The target is a Debye temperature of 809.0 K for Al2O3 (R-3c), with a tolerance of 20.0 K, and the setting to be varied is the share of Al replaced by Ga. The calculations are done with r2SCAN in VASP. For this question, the available settings are 0, 25, 50, 75 and 100 %. Runs at any setting in between cannot be made.

The initial run is made at 0 % and gives 1050.5 K. With the first run at an extreme setting and its value too high, all remaining choices lay on one side. Of these, 50 % was taken next. Its result was 798.9 K. This is close enough to the target to end the search, which took two runs in total. By interpolation between the calculated results, exactly 809.0 K would correspond to a setting of about 48.0 %.